## Which strain along [001] under uniaxial stress gives TiV4RuW2O20 (Pm) the volume per atom we want?

At which strain along [001] under uniaxial stress does the volume per atom of TiV4RuW2O20 (Pm) reach 15.38 Å³, within 0.01 Å³? I answer this with PET-OMAD-S calculations in UPET 0.3.1. Keep in mind that the calculations cover just -1.2, 0, +1.2 and +2.4 %. Values in between were not computed.

I begin with +1.2 %, which yields 15.47 Å³. The current result is too high. I use the fact that stretching a crystal usually gives it more volume to choose the side, and run 0 %. The result is 15.38 Å³. This meets the target of 15.38 Å³ within the tolerance, and the search stops.